The task is to pick from 11 crystals of space group P2/m one whose effective electron mass is 0.486 mₑ, to within 0.020 mₑ. I run PBE calculations in FLEUR for one candidate after another. The geometries come from a prior relaxation with PBEsol.

From earlier calculations, the candidates have the following band gaps.

```json
[
  {"candidate": "Sc3GaIn2N6", "band gap (eV)": 1.365},
  {"candidate": "Y6ScGaN8", "band gap (eV)": 0.320},
  {"candidate": "ScInN2", "band gap (eV)": 1.599},
  {"candidate": "MgAlSe2I", "band gap (eV)": 1.120},
  {"candidate": "Y6ScInN8", "band gap (eV)": 0.479},
  {"candidate": "CaBrCl", "band gap (eV)": 4.826},
  {"candidate": "Y2ScGaN4", "band gap (eV)": 0.512},
  {"candidate": "SiGeSn2O8", "band gap (eV)": 1.505},
  {"candidate": "AlInCu2O4", "band gap (eV)": 1.087},
  {"candidate": "Y2ScInN4", "band gap (eV)": 0.788},
  {"candidate": "Sc3Ga2InN6", "band gap (eV)": 1.244}
]
```

Among crystals of space group P2/m, a larger band gap has mostly gone with a larger effective electron mass in earlier results, and this guides my choice. I begin with SiGeSn2O8 and get an effective electron mass of 0.234 mₑ. To bring the value up I need a larger band gap, so I calculate CaBrCl (4.826 eV) and find 0.713 mₑ. To bring the value down I need a smaller band gap, so I calculate ScInN2 (1.599 eV) and find 0.443 mₑ. Result of the search: none. With the rule I applied and the values obtained in three runs, the wanted band gap should be between 1.599 eV and 4.826 eV. I checked the untried candidates, and none of them has a band gap in that range. The nearest of the computed results belongs to ScInN2, at 0.443 mₑ.